Which of 9 crystals that contain lanthanum has an elastic constant C11 of 87 GPa, within 4 GPa? We calculate the elastic constant C11 one candidate at a time with PBE in SIESTA. The table below lists the formation energy of each candidate from earlier calculations.

\begin{tabular}{lrr}
\hline
candidate & structure & formation energy (eV/atom) \\
\hline
LaPt2 & cubic Laves & -1.065 \\
LaPtSb & P-6m2 & -1.106 \\
Li2La & P6/mmm & 0.101 \\
La3In & Cu3Au type & -0.287 \\
LaMg & CsCl type & -0.115 \\
La2Ir2I & P6\_3/mmc & -1.028 \\
La2ZnAu & P4/mmm & -0.479 \\
La2MgAu2Sn & P3m1 & -0.653 \\
Li2LaGa & Heusler & -0.275 \\
\hline
\end{tabular}

Earlier results for crystals that contain lanthanum show that those with a higher formation energy mostly have a lower elastic constant C11. We use this to guide the choice.

We start with Li2La, which gives 37 GPa. This is too low, so we move to a crystal with a lower formation energy: Li2LaGa, with -0.275 eV/atom. It gives 69 GPa. From the last two points, a straight line gave about -0.487 eV/atom for the formation energy at the target. La2ZnAu, with -0.479 eV/atom, was nearest among those left and gave 81 GPa. Fitting a straight line to the last two results gives about -0.581 eV/atom for the formation energy. The closest candidate left is La2MgAu2Sn (-0.653 eV/atom), which yields 89 GPa. That makes this crystal the one we want, and we stop here.